We search for the biaxial strain in the (110) plane at which the minimum direct gap of CdS (zinc blende) equals 0.946 eV within 0.009 eV, using LDA in VASP 6.6.1. Runs can only be done at 0, +0.75, +1.5 and +2.25 %. Nothing in between is available.

Starting at +1.5 %, the calculation returns 0.835 eV.

With the value too low and no trend from one run, the next calculation at +2.25 % gives 0.770 eV.

From a linear estimate through the last two points, the target lies near +0.22 %. The closest available setting, 0 %, yields 0.952 eV.

That is close enough to the target of 0.946 eV, so the search stops here after three runs.